Finding a suitable density among crystals of space group P6_3/mmc

The task is to find, among 11 crystals of space group P6_3/mmc, a crystal whose density is 7.566 g/cm³, to within 0.300 g/cm³. Each candidate is calculated in turn with rev-vdW-DF2 in CP2K 2026.2. We start from the mean atomic mass, which is known for all candidates. It is listed here:

```
candidate  mean atomic mass (u)
RuS2                      55.06
Zr2AlC                    55.36
KNa2                      28.36
WS2                       82.65
Co2Ge                     63.50
Ti2AlC                    33.68
Hf2AlC                    98.99
BN                        12.41
BaO                       76.66
HfSe2                    112.14
WSe2                     113.93
```

For crystals of space group P6_3/mmc, a higher mean atomic mass has mostly gone together with a higher density in earlier results. We use this to decide which candidate to try.

The search starts with Ti2AlC, which gives 4.023 g/cm³. As the value falls short of the target, a crystal with a higher mean atomic mass is chosen next. This is BaO, at 76.66 u, and the result is 4.933 g/cm³. That is too low, so the next candidate should have a higher mean atomic mass: HfSe2, at 112.14 u. It gives 7.362 g/cm³. That is close enough to 7.566 g/cm³, and the search ends with this crystal.